Among 14 crystals that contain titanium, we look for one whose band gap equals 5.1 eV, within 0.2 eV, calculating one candidate after another with GLLB-SC in GPAW. All calculations use structures relaxed beforehand with PBE. The table below lists the known mean atomic mass for every candidate.

```
candidate,structure,mean atomic mass (u)
ZrTiO4,P4/nbm,33.85
ZrTiS4,P2_12_12,44.56
Ti3Bi4O12,C2/m,61.66
Ti3GeO8,C2,28.69
TiPb3F10,Pmmm,61.39
Ti3Pt3SiGe2,P3m1,100.24
TiO2,P6_222,26.62
HfTiO4,Pc,48.39
TiSiPb2O6,P4/mmm,58.63
TiZnTl2S4,C2/m,81.28
SrCaTi2O6,P4mm,31.94
TiGeO4,P-42_1m,30.75
Zr2HfTiO8,P-42m,44.73
ZrHfTi2O8,P-1,41.12
```

The search draws on earlier results for crystals that contain titanium, which show that a higher mean atomic mass mostly comes with a smaller band gap. The search begins with Ti3GeO8. Its band gap comes out at 5.9 eV. Since the value is too high, the next choice is ZrTiO4, with a higher mean atomic mass of 33.85 u. The calculation returns 5.2 eV. This crystal is the one the search looks for, so the search ends here.